To find the uniaxial strain along x at which Mg (hcp) has a volume per atom of 22.07 Å³ (within 0.04 Å³), I ran a series of PBEsol calculations in the unnamed plane-wave code. The available settings are limited to -3, -2.5, -2, -1.5, -1, -0.5, 0, +1, +1.5, +2, +2.5 and +3 %, so the answer has to be taken from among these.

At 0 %, the calculation gives 22.54 Å³. Because stretching a crystal usually gives it more volume, and the current value is too high, the appropriate next step is -2.5 %. The run there gives 21.97 Å³. Linearly, the target would be reached at about -2.06 %. The nearest setting available is -2 %, and it yields 22.09 Å³. This meets the target within the tolerance. The search is complete after three runs.

All of the runs discussed so far are collected in the following table, in the sequence in which they were performed.

```
strain (%)  volume per atom (Å³)
0                          22.54
-2.5                       21.97
-2                         22.09
```